Here the search runs over 9 films that contain niobium, seeking a surface energy of 1.26 J/m² within 0.07 J/m². We compute one candidate at a time, with PBE in VASP. From earlier calculations, the candidates have these values of mean nearest-neighbour distance:

```json
[
  {"candidate": "NbCr3C4(100)", "crystal structure": "C2/m", "film": "9.6 Å", "mean nearest-neighbour distance (Å)": 1.9350},
  {"candidate": "NbGaO4(100)", "crystal structure": "Cmmm", "film": "13.1 Å", "mean nearest-neighbour distance (Å)": 1.8866},
  {"candidate": "Nb2O5(100)", "crystal structure": "C2/m", "film": "6.5 Å", "mean nearest-neighbour distance (Å)": 1.8702},
  {"candidate": "TaNbSe3(010)", "crystal structure": "P2_1/m", "film": "3.4 Å", "mean nearest-neighbour distance (Å)": 2.5255},
  {"candidate": "NbW(010)", "crystal structure": "Cmmm", "film": "9.1 Å", "mean nearest-neighbour distance (Å)": 2.7369},
  {"candidate": "NbC(110)", "crystal structure": "zinc blende", "film": "6.8 Å", "mean nearest-neighbour distance (Å)": 2.0337},
  {"candidate": "NbVO4(100)", "crystal structure": "Imm2", "film": "8.0 Å", "mean nearest-neighbour distance (Å)": 1.8538},
  {"candidate": "ZrNbCN(110)", "crystal structure": "P4/mmm", "film": "6.9 Å", "mean nearest-neighbour distance (Å)": 2.2029},
  {"candidate": "MgNb2O6(100)", "crystal structure": "P-42_1m", "film": "9.5 Å", "mean nearest-neighbour distance (Å)": 1.8785}
]
```

For films that contain niobium, previous results suggest that the surface energy is mostly higher where the mean nearest-neighbour distance is larger. The choice is guided by this.

Our first choice is MgNb2O6(100). Its surface energy is 0.76 J/m². Too low. The next candidate, ZrNbCN(110), has a larger mean nearest-neighbour distance (2.2029 Å) and gives 1.30 J/m². This result is within the tolerance of the target value, so the search stops, having needed two runs.